For AlIn3Sb4 (Pmm2), I determine with MACE-MPA-0 calculations in MACE the share of Sb replaced by As at which the lattice parameter a comes to 4.301 Å within 0.020 Å. Only the settings 0, 37.5, 50, 87.5 and 100 % could be computed, so the answer has to be chosen from among them.

At 37.5 %, the first calculation yields 4.491 Å. This is too high, and a single run does not show which direction to take, so I run a second calculation at 0 %. It gives 4.602 Å. Since the last step went the wrong way, I run at 50 % on the other side and find 4.431 Å. Drawing a straight line through the two most recent results, I place the target at about 88 %. The calculation at 87.5 %, the closest setting available, yields 4.335 Å. The change was in the right direction yet too small. I move further, to 100 %, and obtain 4.292 Å. This is close enough to 4.301 Å to meet the tolerance, and I stopped there. By interpolation between the runs, a value of exactly 4.301 Å corresponds to roughly 97.4 %.